## Adjustment of strain along [001] under uniaxial stress to reach a specified density for Fe3Co5 (Pmm2)

For Fe3Co5 (Pmm2), the strain along [001] under uniaxial stress yielding a density of 8.366 g/cm³ to within 0.006 g/cm³ is sought. PBE calculations with the unnamed plane-wave code are used for this purpose. The search was confined to the discrete settings -1.5, -0.75, 0, +0.75 and +1.5 %.

An initial run at -0.75 % yields 8.459 g/cm³.

The value obtained so far was too high. Since stretching a crystal usually lowers its density, the search was moved to +0.75 %, where 8.399 g/cm³ was obtained.

A straight line through the last two runs reaches the target at about +1.57 %. The nearest available setting, +1.5 %, gives 8.368 g/cm³.

The search is concluded at +1.5 %, where 8.368 g/cm³ meets the target. Three runs were performed in total.